At which biaxial strain in the (001) plane does the volume per atom of ZrHf2TiO8 (C222) reach 13.59 Å³, within 0.01 Å³? Calculations with r2SCAN in the unnamed plane-wave code answer this. Only the settings 0, +0.5, +1 and +1.5 % are available for a run, and the search stays within them.

Starting at 0 %, we find 13.44 Å³. At this point the value is too low. The next run uses +0.5 %, because stretching a crystal usually gives it more volume, and it gives 13.49 Å³. A straight line through the last two runs reaches the target at about +1.50 %. The nearest available setting is +1.5 %, and it gives 13.59 Å³. This lies within the tolerance, so the search stops after three runs.

We now gather the runs described so far into one table, keeping the order in which they are carried out.

```json
[
  {"strain (%)": 0, "volume per atom (Å³)": 13.44},
  {"strain (%)": 0.5, "volume per atom (Å³)": 13.49},
  {"strain (%)": 1.5, "volume per atom (Å³)": 13.59}
]
```